### Searching crystals of space group Pmm2 for a crystal of given mean nearest-neighbour distance

Among 10 crystals of space group Pmm2, find one with a mean nearest-neighbour distance of 2.7989 Å (tolerance 0.0300 Å). Calculations: revTPSS in VASP, one candidate per run. Known mean atomic mass of each candidate:

```
candidate,mean atomic mass (u)
AgIrW2,166.94
HfWC2,96.59
TiGeSeO2,46.29
Si4Ge3Sn,56.12
Ca2Li2SbAs,48.45
TiSnSeO2,55.51
TiPbSeO2,73.21
NaLiSb2Se4,73.67
HgPbTeSe,153.59
MgInB2C2,30.79
```

Among crystals of space group Pmm2, those with a higher mean atomic mass have mostly had a larger mean nearest-neighbour distance in earlier results. That guides which candidate to try. First candidate TiSnSeO2, result 2.1440 Å. As the value fell short of the target, HgPbTeSe, whose mean atomic mass is higher at 153.59 u, was calculated next and gave 2.8188 Å. That is the one, so no further candidates need to be checked.